Searching among crystals that contain gallium for a crystal with a chosen mean nearest-neighbour distance

Calculations at the PET-MAD-S 1.6 level in UPET 0.3.1 are used here to find, one by one, which of 13 crystals that contain gallium has a mean nearest-neighbour distance of 2.5146 Å, within 0.0300 Å. Each candidate comes with a known mean atomic mass, listed here.

```
candidate,structure,mean atomic mass (u)
GaIn3Sb3As,Amm2,106.8
LuGaIn2,P4/mmm,118.6
Ga4Sb2PN,R3m,70.9
Na2AlGaF8,Amm2,24.6
AlGaInBSb4,Cm,88.7
GaNi2Bi,Pmc2_1,99.0
Ga5Sb2As2P,Imm2,77.3
GaIn2SbP2,P3m1,80.5
GaInAsP,Cm,72.6
Al2Ga3Sb5,Imm2,87.2
ScAlGa4N6,Cm,36.2
Al4GaAs5,I-4,55.2
Sc3GaN4,Cmmm,32.6
```

For crystals that contain gallium, earlier results indicate that mean nearest-neighbour distance is mostly larger where mean atomic mass is higher. The search uses this to pick candidates. The first candidate is ScAlGa4N6, with a mean nearest-neighbour distance of 1.9368 Å. Since the result is too low, AlGaInBSb4 is chosen next for its higher mean atomic mass of 88.7 u, and it gives 2.5050 Å. That matches 2.5146 Å closely enough, so the search stops after two runs.